At which strain along [100] under uniaxial stress does the maximum zone-centre phonon frequency without LO shift of Be2SeS (I-42d) reach 629.67 cm⁻¹, within 0.50 cm⁻¹? Calculations with PBEsol in VASP answer this. Calculations can be done at -0.8, 0, +0.8 and +1.6 % and at no other setting.

Starting at 0 %, the result is 635.92 cm⁻¹. The value is too high. Since a single run does not show the direction, a second one follows at +1.6 % and gives 629.64 cm⁻¹.

This is within the tolerance, and the search ends. To reach exactly 629.67 cm⁻¹, the setting would need to be about +1.592 %, as interpolation between runs shows.